Using PET-OMat-S in UPET 0.3.1, the bulk modulus is calculated for one candidate after another, in order to find which of 13 crystals that contain tantalum reaches 187 GPa within 8 GPa. Earlier calculations provide the formation energy for every candidate, as shown below.

```
candidate       structure  formation energy (eV/atom)
ZrTaSiGe             Pmm2                      -0.361
TaMo3N2              C2/m                      -0.424
TaMnAl10             P312                      -0.145
Ta3NbN4              C2/c                      -1.099
ZrTa3Si4               Pm                      -0.558
TaWSi2C4             P3m1                       0.123
TaIrGe       half-Heusler                      -0.580
TaNb2P3              C2/m                      -0.581
TaW2Si6              Fmmm                      -0.345
Ta2W2MoN5              C2                      -0.663
HfTa2Si9C12          P31m                      -0.088
TaNb2Ge6             C222                      -0.306
Hf3TaC4              R-3m                      -0.947
```

The choice is guided by earlier results for crystals that contain tantalum: where the formation energy is higher, the bulk modulus mostly takes a smaller value. For TaMo3N2, the first candidate, the calculation gives 270 GPa. Since the value is too high, a candidate with a higher formation energy is chosen, namely HfTa2Si9C12 (-0.088 eV/atom). The calculation gives 190 GPa. This crystal is therefore the one sought, and the search ends.